Step by step: setting the band gap of Na3VAs2Cl2 (Fmm2) with the pressure

Here we search for the pressure that gives Na3VAs2Cl2 (Fmm2) a band gap of 0.312 eV, to within 0.002 eV. The calculations are done with PBE, using GPAW. Before we look for an answer, keep in mind that calculations can only be run at a fixed set of settings, namely 0, 0.5, 1 and 2 GPa.

As a starting point we choose 0 GPa, and the calculation gives 0.488 eV. With 0.5 GPa, the next run gives 0.321 eV. We chose this setting because the first run, made at one end of the range, gave a value that was too high, which leaves only the settings on one side. The last step went the right way but not far enough, so the next run is at 2 GPa, further on. It gives 0.308 eV. The results at 0.5 GPa and 2 GPa lie on either side of the target. A setting between them, 1 GPa, is the natural next choice. It gives 0.319 eV. The search ends without a matching setting. The target of 0.312 eV lies between the results for 1 GPa and 2 GPa, which are neighbouring settings, but neither result is within the tolerance. The closer of the two is 2 GPa, with 0.308 eV. A straight line between the two results would reach the target at about 1.64 GPa.